**Matching a target volume per atom within crystals of two elements**

This report follows a search among 14 crystals of two elements. The target is a volume per atom of 26.35 Å³ within 0.70 Å³, and we calculate each candidate with PBE in SIESTA.

For every candidate, the mean atomic mass is known in advance. The table lists it.

| candidate | structure | mean atomic mass (u) |
|---|---|---|
| CaC2 | I4/mmm | 21.4 |
| FeO | rock salt | 35.9 |
| VO2 | P2_1/c | 27.6 |
| SnSe | Pnma | 98.8 |
| VO2 | I4/m | 27.6 |
| GaAs | wurtzite | 72.3 |
| PbS | Cmcm | 119.6 |
| SiO2 | R32 | 20.0 |
| SnO2 | rutile | 50.2 |
| TiO2 | P4_2/mnm | 26.6 |
| PbO | P4/nmm | 111.6 |
| PbS | rock salt | 119.6 |
| PdTe2 | CdI2 type | 120.5 |
| CdSe | wurtzite | 95.7 |

Earlier results for crystals of two elements show that those with a higher mean atomic mass mostly have a larger volume per atom, and this guides the choice.

The first candidate is VO2 (P2_1/c), and its volume per atom comes out at 9.36 Å³. We are below the target and move to a higher mean atomic mass: PbS (rock salt), at 119.6 u, yields 26.99 Å³. This crystal meets the criterion, and the search closes.